# Tuning the minimum optical phonon frequency of Ga2InN3 (I-4m2) by biaxial strain in the (001) plane

For Ga2InN3 (I-4m2), the minimum optical phonon frequency should reach 121.6 cm⁻¹, give or take 0.5 cm⁻¹. The setting varied is the biaxial strain in the (001) plane, and each run uses PBEsol in VASP 6.6.1. Runs are available only at the following settings: -2, -1, 0, +1 and +2 %.

The search starts at -2 %, which gives 116.5 cm⁻¹.

The search started at one end of the range of settings. That first value was too low, so the search has to head the other way. Trying 0 % gives 121.5 cm⁻¹. That is within the tolerance, so the search ends here.